Let's find which strain along [100] under uniaxial stress brings the volume per atom of AlGa2InSb4 (Cm) to 31.811 Å³, within 0.010 Å³. The calculations use PBE in VASP 6.6.1. Runs exist for 0, +0.5, +1 and +1.5 %. Those are the only settings we can pick from.

The first run, at +0.5 %, gives 31.718 Å³. The value so far is too low. We know that stretching a crystal usually gives it more volume, so the next setting should lie on the side that corrects this. That points to +1.5 %, which gives 31.905 Å³.

If we draw a straight line through the last two runs, it reaches the target at about +1.00 %. The nearest setting we can use is +1 %, and that gives 31.812 Å³. That's close enough to 31.811 Å³: +1 % gives 31.812 Å³, and we needed three runs.